Here is the search for a density of 4.57 g/cm³, within 0.20 g/cm³, among 11 crystals that contain lithium. Each candidate was calculated in turn with PBEsol in VASP.

Each candidate's mean atomic mass was known in advance:

| candidate | structure | mean atomic mass (u) |
|---|---|---|
| Li3TaO4 | I4/mmm | 33.22 |
| LiH3O2 | Imm2 | 6.99 |
| Li2Se | antifluorite | 30.95 |
| LiTcO3 | cubic perovskite | 30.39 |
| LiH | P2_1/m | 3.97 |
| LiTi2P3 | P-3m1 | 32.60 |
| LiBi | P4/mmm | 107.96 |
| Li3H3N2 | R-3m | 6.48 |
| LiHF2 | R-3m | 11.49 |
| LiCl | P6_3mc | 21.20 |
| LiLaSO | P4/nmm | 48.48 |

Earlier results for crystals that contain lithium show that those with a higher mean atomic mass mostly have a higher density as well, so I used that to guide the choice. First up was LiCl, with a result of 1.75 g/cm³. With the result too low, Li3TaO4 came next because of its higher mean atomic mass (33.22 u). It gave 6.24 g/cm³. The last two results, joined by a straight line, point to a mean atomic mass of about 28.75 u. Among those left, LiTcO3 is closest with 30.39 u. Its result was 4.63 g/cm³. Since this is within the tolerance, this crystal is the answer, found after three runs.